The question to be answered is which of 15 crystals with the fluorite structure has a lattice parameter a of 5.383 Å, within 0.100 Å. The lattice parameter a is calculated for one candidate at a time with PBE in VASP 6.6.1. For all candidates, the mean atomic mass is known in advance. The values are as follows.

```
candidate,mean atomic mass (u)
TiB2,23
MoTe2,117
CsBe2,50
ZrB2,38
GeSe2,77
MgI2,93
MnCd2,93
ScTe2,100
VH2,18
HfB2,67
WSi2,80
GeCl2,48
AlRh2,78
NbSn2,110
WS2,83
```

Earlier results for crystals with the fluorite structure show that those with a higher mean atomic mass mostly have a larger lattice parameter a. This is used to guide the choice of the next candidate.

VH2 is calculated first. The result is 4.211 Å. The value lies below the target. A candidate with a higher mean atomic mass is therefore needed, and CsBe2, with 50 u, is calculated, giving 8.202 Å. If the last two results are joined by a straight line, the target corresponds to a mean atomic mass of roughly 27 u. Among those not yet calculated, TiB2 (23 u) is nearest, and the result is 5.095 Å. As the result is too low, ZrB2 is taken next, its mean atomic mass of 38 u being higher. The calculation gives 5.482 Å. The crystal sought has thus been found, after four runs.